Log: band gap of Si2Ge (P3m1) as a function of strain along [0001] under uniaxial stress

Target for Si2Ge (P3m1): a band gap of 0.16 eV, within 0.01 eV. I change the strain along [0001] under uniaxial stress and calculate each setting with PBEsol in GPAW 26.7.0. My runs have to be done at one of -3, -2, -1 and 0 %.

The first run, at 0 %, gives 0.44 eV. My starting point was already at the end of the range, and the result there was too high. That leaves only one direction to go, so the next run was -1 %, which gave 0.37 eV. Closer, but not there yet. Going further in the same direction, -2 % gives 0.27 eV. Drawing a straight line through the last two points puts the target near -3.1 %. At -3 %, the nearest available, the result is 0.15 eV. Good enough: the result is within tolerance, and I made four runs in total.

Here are all the runs described above, in the order I made them.

| strain (%) | band gap (eV) |
|---|---|
| 0 | 0.44 |
| -1 | 0.37 |
| -2 | 0.27 |
| -3 | 0.15 |